Among 8 crystals of space group P2_13 that contain silicon, we look for one whose minimum optical phonon frequency comes to 87.1 cm⁻¹ within 3.0 cm⁻¹, calculating the minimum optical phonon frequency with PET-OMAD-S in UPET for one candidate after another.

For each of the candidates, the mean nearest-neighbour distance has been determined in previous calculations. The values are as follows.

| candidate | mean nearest-neighbour distance (Å) |
|---|---|
| OsSi | 2.38 |
| FeSi | 2.26 |
| RuSi | 2.38 |
| PdSi | 2.56 |
| TcSi | 2.38 |
| ReSi | 2.39 |
| NiSi | 2.34 |
| CoSi | 2.30 |

Earlier results for crystals of space group P2_13 that contain silicon show that those with a larger mean nearest-neighbour distance mostly have a lower minimum optical phonon frequency. This guides the choice among the candidates.

We begin with FeSi, for which the calculation gives 198.7 cm⁻¹. Being too high, this points towards a larger mean nearest-neighbour distance. The candidate ReSi, with a mean nearest-neighbour distance of 2.39 Å, gives 100.7 cm⁻¹. As the last result is too high, we move to PdSi, whose mean nearest-neighbour distance is larger at 2.56 Å, and obtain 85.5 cm⁻¹. The value lies within the tolerance, so this is the crystal the search was meant to find.